Screening crystals that contain sulfur for a target mean nearest-neighbour distance

This search aims to find which of 14 crystals that contain sulfur reaches a mean nearest-neighbour distance of 2.2145 Å, to within 0.0200 Å. The calculations use MACE-MPA-0 in MACE, one crystal after another.

The table below lists the mean atomic mass of each candidate, which is already known.

\begin{tabular}{lrr}
\hline
candidate & structure & mean atomic mass (u) \\
\hline
Ge2SnS3 & P4/mmm & 60.0 \\
MgSnCS & R3m & 46.8 \\
La3AgSiS7 & P6\_3 & 64.8 \\
CdHgS2 & P-4m2 & 94.3 \\
Cd3TeSeS & Imm2 & 96.0 \\
Ti2GaCuS6 & R3 & 42.1 \\
Zn6TeS5 & P3m1 & 56.7 \\
Y2SO2 & P-3m1 & 48.4 \\
Pb4Te2SeS & Pm & 149.4 \\
Cu4SiGeS6 & P1 & 45.6 \\
ReTeS & F-43m & 115.3 \\
CdCuSeS & Pmm2 & 71.7 \\
HfMoS5 & I4mm & 62.1 \\
AlBiS3 & R3c & 66.4 \\
\hline
\end{tabular}

Earlier results for crystals that contain sulfur offer a useful guide: among them, a higher mean atomic mass mostly goes with a larger mean nearest-neighbour distance. That pattern shapes the choice of which candidate to try. First in line is ReTeS, with a calculated mean nearest-neighbour distance of 2.5067 Å. Being too high, the result points towards a lower mean atomic mass, so CdCuSeS is tried next. Its mean atomic mass is 71.7 u, and it yields 2.3903 Å. That is too high, so the next candidate should have a lower mean atomic mass: Y2SO2, with 48.4 u. It gives 2.3975 Å. The result for Y2SO2 does not follow the rule of thumb and ends up further from the target. Clearly the mean atomic mass is not everything, and the search proceeds. Being too high, the result points towards a lower mean atomic mass, so Cu4SiGeS6 is tried next. Its mean atomic mass is 45.6 u, and it yields 2.2185 Å. That is within the tolerance, so this crystal is the one the search was looking for, found after four runs.